Among crystals of two elements, one crystal with the wanted maximum lasting d-shell moment

Among 12 crystals of two elements, a crystal is sought whose maximum lasting d-shell moment is 0.512 μB, within 0.010 μB. Each candidate is calculated in turn with PBEsol+DMFT, using w2dynamics. The crystal structures had been relaxed beforehand with a different method, r2SCAN. The DMFT results are for the paramagnetic state at 600 K.

For each candidate, previous calculations provide the maximum instantaneous d-shell moment, as shown below.

| candidate | structure | max. instantaneous moment of a d shell (μB) |
|---|---|---|
| TaV | CsCl type | 1.917 |
| VCo3 | Cu3Au type | 1.843 |
| MoAs | Pnma | 1.762 |
| NbPt | CsCl type | 1.778 |
| Ru3W | P6_3/mmc | 1.547 |
| NbAu3 | P4/mmm | 1.766 |
| RhMo3 | Pm-3n | 1.780 |
| Nb3Sb | Pm-3n | 1.738 |
| Al5Co | I4/mcm | 1.321 |
| PtRu3 | Cu3Au type | 1.594 |
| RhSn | P2_13 | 1.144 |
| MoN2 | P-6m2 | 1.664 |

For crystals of two elements, previous results indicate that the maximum lasting d-shell moment is mostly larger where the maximum instantaneous d-shell moment is larger. Candidates are chosen accordingly. The search begins with MoN2. Its maximum lasting d-shell moment is calculated as 0.031 μB. The result falls short of the target, so the search turns to a larger maximum instantaneous d-shell moment. With TaV, whose maximum instantaneous d-shell moment is 1.917 μB, the value is 0.507 μB. This lies within the tolerance of the target, and the crystal is the one looked for. The search ends after two runs.